# Matching a target band gap in Si4SnC5 (R3m) through the strain along [1-100] under uniaxial stress

To find the strain along [1-100] under uniaxial stress at which the band gap of Si4SnC5 (R3m) comes to 0.339 eV (within 0.020 eV), I ran PBEsol calculations in VASP. Keep in mind that calculations could only be done for -2.4, -1.6, -0.8 and 0 %.

At 0 %, the first calculation comes out at 0.634 eV.

With the first run at the end of the range already too high, the search could only move one way. Running -1.6 % gave 0.351 eV.

That is within tolerance of the target, so the search stops here.